This section finds the biaxial strain in the (001) plane that gives Ga3P2N (I-4m2) a mean nearest-neighbour distance of 2.197 Å. The tolerance is 0.001 Å. PBEsol calculations in Quantum ESPRESSO are used. Calculations can be done at -0.75, 0, +0.75 and +1.5 % only.

At 0 %, the first run gives 2.184 Å. The last result is too low, and stretching a crystal usually moves its atoms apart. The next setting is +1.5 %. It yields 2.197 Å. This lies within the tolerance. The search stops here, after two runs.